Among 12 crystals of space group I-4m2 that contain gallium, we look for one with an elastic constant C33 of 174 GPa, to within 4 GPa. Candidates are calculated one after another with PET-OMAD-S in UPET.

From earlier calculations, the formation energy of every candidate is known. The values are:

```
candidate     formation energy (eV/atom)
AlGa2In2P5                        -0.335
Ga5SbN4                           -0.333
AlGa2As2P                         -0.373
Ga3SbP2                           -0.261
Zr2Al3Ga3                         -0.526
GaIn2P3                           -0.250
Ga3BiAs2                          -0.146
Ga3AsP2                           -0.367
GaIn2N3                           -0.168
Al3Ga2In2As7                      -0.319
Sc2AlGa2N5                        -1.165
Al2Ga2InAs5                       -0.324
```

The choice is guided by earlier results for crystals of space group I-4m2 that contain gallium: in these, a higher formation energy mostly comes with a lower elastic constant C33.

First candidate: Ga3AsP2, with 111 GPa. To raise the result, Zr2Al3Ga3 is taken next, with a lower formation energy of -0.526 eV/atom. It gives 177 GPa. This crystal meets the target 174 GPa within the tolerance, so it is the one sought. The search ends after two runs.